# Screening crystals of the Cu3Au type that contain platinum for a target minimum optical phonon frequency

The search covered 13 crystals of the Cu3Au type that contain platinum, and the aim was a minimum optical phonon frequency of 98 cm⁻¹, within 3 cm⁻¹. The minimum optical phonon frequency was obtained for each candidate in turn with PBEsol in GPAW.

Values of the mean nearest-neighbour distance, known for each candidate from earlier work, are given in the table below.

| candidate | mean nearest-neighbour distance (Å) |
|---|---|
| PtRh3 | 2.7033 |
| Pd3Pt | 2.7481 |
| TiPt3 | 2.7585 |
| ScPt3 | 2.7956 |
| InPt3 | 2.8231 |
| Au3Pt | 2.8692 |
| Ni3Pt | 2.5480 |
| MnPt3 | 2.7408 |
| LuPt3 | 2.8491 |
| Fe3Pt | 2.6042 |
| Co3Pt | 2.5557 |
| GaPt3 | 2.7526 |
| Pt3Sn | 2.8328 |

Earlier results for crystals of the Cu3Au type that contain platinum had shown that those with a larger mean nearest-neighbour distance mostly had a lower minimum optical phonon frequency, and this guided the choice. Starting with PtRh3, the calculation gave 161 cm⁻¹. The value lay above the target. The next candidate therefore had a larger mean nearest-neighbour distance: Au3Pt, with 2.8692 Å, which gave 96 cm⁻¹. This result met the target of 98 cm⁻¹ within the tolerance, so the crystal sought had been identified after two runs.